**Mean nearest-neighbour distance of KLaTi2O6 (Amm2) as a function of biaxial strain in the (001) plane**

For KLaTi2O6 (Amm2), we look for the biaxial strain in the (001) plane at which the mean nearest-neighbour distance equals 2.086 Å within a tolerance of 0.001 Å. The answer is found by running PET-MAD-S 1.6 calculations in UPET 0.3.1 at several settings. The settings available for runs are -2, -1, 0, +1 and +2 %, and each run uses exactly one of them.

The initial run is made at 0 % and gives 2.083 Å.

The result up to here was too low. Given that stretching a crystal usually moves its atoms apart, the appropriate next setting was +1 %, and it gave 2.086 Å. As this lies within the tolerance of the target, the search ended at this point.